In this example we wanted to know at which biaxial strain in the (110) plane the volume per atom of Ba3TiO5 (I4/mcm) reached 18.124 Å³, within 0.020 Å³. We answered this with rigid-ion Morse calculations in LAMMPS 22 Jul 2025. We could only run calculations at -1, -0.5, 0, +0.5 and +1 %, so we limited the search to these settings.

As a starting point we chose +1 %. The result was 18.224 Å³. We were too high at this stage. Since stretching a crystal usually gives it more volume, we moved to 0 %, on the side that should correct this. That run gave 18.002 Å³.

We drew a straight line through the last two results. It crossed the target at about +0.55 %, so we ran the nearest available setting, +0.5 %, and got 18.112 Å³. This was close enough. The setting +0.5 % gave 18.112 Å³, and the search was finished after three runs.